Exercise: search 12 crystals that contain lead for a shear modulus of 12 GPa. The tolerance is 3 GPa. We calculate one candidate at a time with MACE-MPA-0 in MACE 0.3.16. The table lists the formation energy of each candidate. These values come from earlier calculations.

\begin{tabular}{lrr}
\hline
candidate & structure & formation energy (eV/atom) \\
\hline
SrSn2PbO6 & Pmm2 & -1.938 \\
HfTiPb2O6 & Fm-3m & -2.572 \\
PbSb2O6 & P-31m & -1.614 \\
BeCdPb2As4 & I-42m & 0.024 \\
Sn2PbO4 & P4\_2/mbc & -1.279 \\
ZrRuPb2O6 & Fm-3m & -1.845 \\
Ba2SrPbO & P4/mmm & -1.429 \\
Cs2PbCl6 & Fm-3m & -1.484 \\
Ag2PbTe3 & Cc & -0.101 \\
Zn3Ni3Pb2 & Pmm2 & 0.075 \\
Ru4Si3Pb & R3 & -0.248 \\
GePb2Se2S & Immm & -0.416 \\
\hline
\end{tabular}

Earlier results give us a guide for crystals that contain lead. In them, the formation energy and the shear modulus mostly move in opposite directions. So a higher formation energy points to a lower shear modulus.

The first candidate is SrSn2PbO6. Its shear modulus comes out as 72 GPa.

That value is too high. A higher formation energy should help, so we try BeCdPb2As4 (0.024 eV/atom). The result is 17 GPa.

The result exceeds the target. The next candidate should have a higher formation energy. We take Zn3Ni3Pb2, whose formation energy is 0.075 eV/atom, and obtain 10 GPa.

The value matches the target within the tolerance. This crystal is the one sought, found after three runs.